### Screening crystals of space group Fm-3m for a set value of effective hole mass

Goal: find which of 11 crystals of space group Fm-3m has an effective hole mass of 1.192 mₑ, within 0.040 mₑ. Candidates are calculated one at a time with PBEsol in GPAW. Known band gap of the candidates, from earlier calculations:

```
candidate   band gap (eV)
K2CuAsCl6             0.4
Ca6HfO8               4.1
TiSnPb2O6             2.5
Ca6SnO8               3.3
LaTaSn2O6             1.2
Na2PdF6               2.0
Tl2SiF6               4.7
Cs2SnPbBr6            0.8
Cs2CuBiCl6            0.8
Rb2LuAgI6             2.0
Cs3Bi                 0.4
```

In earlier results for crystals of space group Fm-3m, the effective hole mass is mostly larger where the band gap is larger. This is used to pick candidates.

1. Run 1, TiSnPb2O6: 0.515 mₑ.
2. The value falls short, so we choose a larger band gap. Ca6HfO8, with 4.1 eV, gives 1.305 mₑ.
3. Since the value is too high, we pick Ca6SnO8, whose band gap is smaller at 3.3 eV. The result is 1.067 mₑ.

With all three runs done, the search has not reached its target of 1.192 mₑ. The band gap sought should fall between 3.3 eV and 4.1 eV, as the results and the search rule indicate, but the untried candidates all lie outside that range. The closest value, 1.305 mₑ, belongs to Ca6HfO8.